The question for SiO2 (rutile) is at which pressure its band gap reaches 5.51 eV, within 0.02 eV. We answer it with PBE+D3 calculations in Quantum ESPRESSO. We did not relax the structures in this step. That had already been done with PBEsol. For this study, runs are limited to 0, 2, 4 and 8 GPa, with nothing in between.

At 0 GPa, the first result is 5.42 eV. Run one was already at the end of the range, and the value was too low. That leaves one direction to go, so the next run used 2 GPa. Result: 5.52 eV. This one is within tolerance. 2 GPa gives 5.52 eV against a target of 5.51 eV, found in two runs.